Question: at which share of Se replaced by Te does the entropy at 298 K of ZnSe (zinc blende) come to 36.27 J/(K·mol of atoms), within 0.20 J/(K·mol of atoms)? I answer it with PBEsol calculations in VASP 6.6.1. The available settings are 0, 25, 50, 75 and 100 %, and nothing in between.

First run, at 50 %: 38.76 J/(K·mol of atoms). That is above the target. I cannot yet tell the direction, so I run 75 % as well. Result: 39.88 J/(K·mol of atoms). The last step moved away from the target. So I try 25 %, on the other side. Result: 37.55 J/(K·mol of atoms). Closer, not there yet. I continue to 0 % and get 36.14 J/(K·mol of atoms). This is close enough to 36.27 J/(K·mol of atoms). The search ends after four runs.